The search is among 12 films that contain oxygen. The target is an electron affinity of 5.60 eV, within 0.10 eV. Calculations are made singly, with PBE+D4 in CP2K. For the structures, an earlier relaxation with PBE was used.

Values of band gap from earlier calculations are available for all candidates. They are shown here.

| candidate | crystal structure | film | band gap (eV) |
|---|---|---|---|
| Al2O3(10-11) | R-3c | 4.0 Å | 3.35 |
| ZnCdO2(11-20) | P3m1 | 5.2 Å | 1.15 |
| TeO3(11-20) | R-3c | 10.1 Å | 0.16 |
| ZnHgO2(110) | Cmmm | 6.1 Å | 0.19 |
| LuInO3(100) | C2/m | 17.5 Å | 1.91 |
| MgO(001) | rock salt | 17.0 Å | 3.76 |
| BiSbO4(010) | Cmmm | 3.7 Å | 0.72 |
| AlGaO3(001) | C2/m | 5.6 Å | 1.68 |
| Ga2O3(100) | C2/m | 6.1 Å | 2.03 |
| AlHO2(110) | Pnma | 4.1 Å | 3.96 |
| NaAuO2(100) | C2/m | 6.0 Å | 1.08 |
| LuAlO3(11-20) | R3c | 10.5 Å | 3.67 |

The choice is guided by earlier results for films that contain oxygen. In these, a larger band gap mostly went with a smaller electron affinity.

For LuAlO3(11-20), taken first, an electron affinity of 2.52 eV is found. Too low a value is found. Next comes ZnCdO2(11-20), whose band gap is smaller, at 1.15 eV. The result is 4.67 eV. The result is too low. A smaller band gap is therefore sought. BiSbO4(010) is chosen (0.72 eV), and it gives 5.64 eV. This is the crystal that was looked for, and the search ends.